### Candidates for a given volume per atom from crystals of three elements

Among 13 crystals of three elements, which one has a volume per atom of 10.4 Å³? The tolerance is 0.4 Å³. Candidates are calculated one after another with PBE in VASP. Each candidate's mean atomic mass is already known. The table below shows these values.

```
candidate,structure,mean atomic mass (u)
Cu2PdSn,F-43m,88
NaPdSi2,Cmcm,46
Pd3PtSi4,P4mm,78
Al2CS,R3m,25
TbMn6Ge6,P6/mmm,71
Ni6Si5Ge,Pmm2,47
TiNbN2,P-3m1,42
CoNiSi4,Pmmn,38
MgHf11Si8,P4/m,111
La4Mn5As8,Amm2,84
V3Fe3C4,Amm2,37
FeCoP,Pnma,49
TaNbBi2,Imm2,173
```

Among crystals of three elements, a higher mean atomic mass mostly goes with a larger volume per atom. The search uses this rule to choose the next candidate.

The calculation for Ni6Si5Ge comes first. It yields 12.0 Å³. The target is lower than this result. A candidate with a lower mean atomic mass is therefore chosen. V3Fe3C4, at 37 u, gives 9.2 Å³. The target is estimated at a mean atomic mass of about 41 u by a straight line through the last two points, and TiNbN2, with 42 u, is the closest remaining choice. It gives 10.4 Å³. This matches the target of 10.4 Å³ within the tolerance. It is the crystal that was sought.